I searched for the pressure at which the lattice parameter a of SnPb4S5 (I4/mmm) is 4.23 Å, give or take 0.01 Å, using SevenNet-0 in SevenNet. Only 0, 2, 4 and 8 GPa are available as settings for these runs.

The first run, at 8 GPa, gave 4.06 Å.

With the current value too low, and given that pressure usually shortens the lattice parameters, the sensible next step was 4 GPa. It produced 4.13 Å.

Going by a straight line through the last two points, about -1.7 GPa should hit the target. The nearest setting, 0 GPa, gave 4.23 Å.

With that, the target of 4.23 Å is met within the tolerance, and the search is done.